Which of 14 crystals that contain barium has an elastic constant C11 of 120.3 GPa, within 10.0 GPa? The elastic constant C11 is calculated with PBEsol in VASP 6.6.1, one candidate at a time. For each candidate, the mean nearest-neighbour distance is already known from previous calculations:

| candidate | structure | mean nearest-neighbour distance (Å) |
|---|---|---|
| Ba2NbVO6 | P4/mmm | 2.15 |
| BaSrMn2F12 | R-3m | 1.92 |
| Ba2SnS3 | P-3m1 | 3.05 |
| Ba2ScTaO6 | P4/mmm | 2.18 |
| BaHfZn2 | P4/mmm | 2.96 |
| Ba3ZrTi2O9 | P-3m1 | 2.16 |
| BaLi2Se2 | I4/mmm | 2.72 |
| BaNaZr2O6 | P4/mmm | 2.25 |
| BaTiF6 | R-3m | 1.98 |
| BaZrAl2O6 | P4/mmm | 2.00 |
| BaAgAs | P-6m2 | 2.90 |
| Ba2AsCl | R-3m | 3.24 |
| BaZrO3 | cubic perovskite | 2.26 |
| BaGa3Pt | I4mm | 2.70 |

Previous results for crystals that contain barium reveal that the mean nearest-neighbour distance and the elastic constant C11 tend to move in opposite directions, those with a larger mean nearest-neighbour distance mostly having a lower elastic constant C11. This helps to narrow the search.

1. Calculated first, Ba2SnS3 has an elastic constant C11 of 81.8 GPa.
2. The result falls short of the target, and the search turns to a smaller mean nearest-neighbour distance. The choice is BaAgAs, at 2.90 Å, which yields 116.8 GPa.

This is the crystal the search was meant to find, and it took two runs to reach it.